Calculations with PBEsol in the unnamed code locate the share of S replaced by N at which the density of states near the Fermi level of Cu3SbS4 (I-42m) comes to 0.334 states/eV per atom, accepting a deviation of 0.008 states/eV per atom. We compute this quantity only at 0, 6.25, 12.5 and 25 %.

The first run, at 12.5 %, gives 0.408 states/eV per atom. A second run at 6.25 % gives 0.361 states/eV per atom. It is needed because the first value is too high and one run does not show which way to move.

A linear estimate from the last two runs puts the target near 2.7 %, so we run at 0 %, the closest available setting, and obtain 0.335 states/eV per atom. This result lies within the tolerance, and the search ends.